For Ce3ZrO8 (C2/m), the pressure is varied until the lattice parameter b comes within 0.01 Å of 3.69 Å, with each setting calculated in the unnamed plane-wave code at the r2SCAN level. Runs are restricted to the settings 0, 5, 10 and 20 GPa.

A first calculation at 0 GPa yields 3.80 Å. The next setting is 10 GPa, since the value so far is too high and pressure usually shortens the lattice parameters. The run with 10 GPa returns 3.74 Å. A linear estimate places the target at about 18.3 GPa. Since 20 GPa is the nearest setting available, the next run is made there, with a result of 3.69 Å. The search therefore ends, the target of 3.69 Å having been reached within the tolerance after three runs.